# Target mean nearest-neighbour distance for MnCrTl2Cl6 (P4/mmm): a search over strain along [100] under uniaxial stress

Question: what strain along [100] under uniaxial stress gives MnCrTl2Cl6 (P4/mmm) a mean nearest-neighbour distance of 2.680 Å, within 0.001 Å? The runs below use PBE as implemented in GPAW 26.7.0. The settings I can compute are limited to -3, -2, -1 and 0 %.

My first run is at 0 %. It gives 2.692 Å. So far the result is too high. Because stretching a crystal usually moves its atoms apart, the next run used -2 %. It gives 2.678 Å.

Runs at -2 % and 0 % enclose the target, so I go to -1 %. It gives 2.685 Å. Outcome: no suitable setting. -2 % and -1 % are neighbouring settings whose results enclose 2.680 Å, but each misses the tolerance. Best of the two is -2 % (2.678 Å). By linear interpolation the target would be met at about -1.7 %.

Table of runs, in order of execution:

```json
[
  {"strain (%)": 0, "mean nearest-neighbour distance (Å)": 2.692},
  {"strain (%)": -2, "mean nearest-neighbour distance (Å)": 2.678},
  {"strain (%)": -1, "mean nearest-neighbour distance (Å)": 2.685}
]
```